Here the pressure serves as the setting to be tuned. The goal is a mean nearest-neighbour distance of 2.59 Å for Li3Sb (P6_3/mmc), within 0.01 Å, as calculated with PBE in GPAW. The calculations are available only at the following settings: 0, 1.5, 3 and 4.5 GPa.

Starting at 0 GPa, the calculation returns 2.71 Å. The value obtained so far was too high. It is known that pressure usually brings the atoms closer together. The next run therefore used 3 GPa, on the side this points to. It gave 2.62 Å. Drawing a straight line through the last two points places the target near 4.0 GPa. At 4.5 GPa, the nearest setting, the result is 2.59 Å. With this result, the target of 2.59 Å is met within the tolerance. The search is complete.

The table that follows records each run in the sequence in which it was performed.

```
pressure (GPa)  mean nearest-neighbour distance (Å)
0                                              2.71
3                                              2.62
4.5                                            2.59
```